This section describes a search for the strain along [1-100] under uniaxial stress that brings the density of Ag (hcp) to 10.626 g/cm³, within a tolerance of 0.004 g/cm³. All runs used PBEsol in the unnamed plane-wave code. Only the settings 0, +1, +2 and +3 % are accessible in these calculations.

The first run, at 0 %, gives 10.716 g/cm³. Our value is too high. We know that stretching a crystal usually lowers its density, so the next setting to try is +1 %, and it yields 10.685 g/cm³. A straight line through the last two runs reaches the target at about +2.9 %. The nearest available setting is +3 %, which gives 10.626 g/cm³. That result lies within the tolerance, so the search stops after three runs.